Search over strain along [010] under uniaxial stress for a target minimum direct gap in SnSeS (C2/m)

The following runs, performed with r2SCAN+rVV10 in the unnamed code, seek the strain along [010] under uniaxial stress that brings the minimum direct gap of SnSeS (C2/m) to 1.226 eV, with a tolerance of 0.007 eV. The structural parameters on which these values rest were obtained in an earlier relaxation with PBE+D3(BJ). Calculations are available only at the following settings: -1, -0.5, 0, +0.5 and +1 %.

The search begins at -1 %, where the result is 1.314 eV. At the extreme setting used first, the value was too high. This leaves only the settings on one side to be tried. The run at -0.5 % gives 1.280 eV. From the last two runs, a linear estimate puts the target at about +0.29 %. Of the settings available, +0.5 % lies closest, and there the result is 1.212 eV. With the target enclosed by the runs at -0.5 % and +0.5 %, the following calculation is made at the intermediate setting 0 %, giving 1.246 eV. Between the neighbouring settings 0 % and +0.5 % the result passes the target of 1.226 eV, but neither setting comes within the tolerance. The setting +0.5 % gives the closest value, 1.212 eV. Interpolating linearly, the target would be reached at roughly +0.29 %.